For SiC (zinc blende), a Debye temperature of 1148.65 K is targeted, with a tolerance of 0.40 K. The strain along [001] under uniaxial stress is varied, and each setting is calculated with PBEsol in Quantum ESPRESSO. The available runs cover the settings -1, 0, +1 and +2 %. No other setting can be run.

The first run, at 0 %, gives 1146.73 K.

Since the value is too low and one run gives no direction, the next run is at +1 %. It yields 1144.03 K.

Following a straight line through the two latest results, the target should lie near -0.7 %. The run is made at -1 % and yields 1148.63 K.

The search is complete after three runs. At -1 %, the value is 1148.63 K.

For reference, the following table gathers the runs in their original order.

| strain (%) | elastic Debye temperature (K) |
|---|---|
| 0 | 1146.73 |
| 1 | 1144.03 |
| -1 | 1148.63 |